The question here is which of 11 crystals that contain titanium has a formation energy of -2.48 eV/atom, within 0.10 eV/atom. The formation energy was calculated with PBEsol in VASP, for one candidate at a time. From earlier calculations, the mean nearest-neighbour distance of each candidate is known. We list these values here.

| candidate | structure | mean nearest-neighbour distance (Å) |
|---|---|---|
| TiAlN2 | P4/mmm | 2.064 |
| Ti4MoAs4C | P3m1 | 2.467 |
| TiTa2Al9 | C2/m | 2.697 |
| TiTa2Si2 | P4/mbm | 2.498 |
| Sr3ZrTi2O9 | P4/mmm | 2.121 |
| HfTi2NbN4 | P2/m | 2.144 |
| LaYTi2S6 | Fm-3m | 2.507 |
| HfTiSi2O8 | I-4m2 | 1.700 |
| TiSnC2 | R-3m | 2.238 |
| TiRu6W | P4/mmm | 2.686 |
| TiSnO3 | R-3 | 1.960 |

Among crystals that contain titanium, a larger mean nearest-neighbour distance mostly goes with a higher formation energy, according to earlier results. This guides which candidate to try next. The first candidate is LaYTi2S6, whose formation energy comes out as -1.51 eV/atom. The value lies above the target. A crystal with a smaller mean nearest-neighbour distance is therefore next: TiSnC2, whose mean nearest-neighbour distance is 2.238 Å. It gives 0.42 eV/atom. The result for TiSnC2 moved away from the target, against the rule of thumb, so the mean nearest-neighbour distance is not all that matters here. The search continues nonetheless. Since the result is too high, we moved to a smaller mean nearest-neighbour distance and calculated HfTiSi2O8 (1.700 Å), obtaining -3.10 eV/atom. The value lies below the target. A crystal with a larger mean nearest-neighbour distance is therefore next: TiAlN2, whose mean nearest-neighbour distance is 2.064 Å. It gives -1.52 eV/atom. The linear estimate based on the last two results is a mean nearest-neighbour distance of about 1.843 Å. We therefore calculated TiSnO3, whose mean nearest-neighbour distance of 1.960 Å is the closest among those left, and obtained -2.44 eV/atom. This crystal is the one we were looking for, and the search ends here.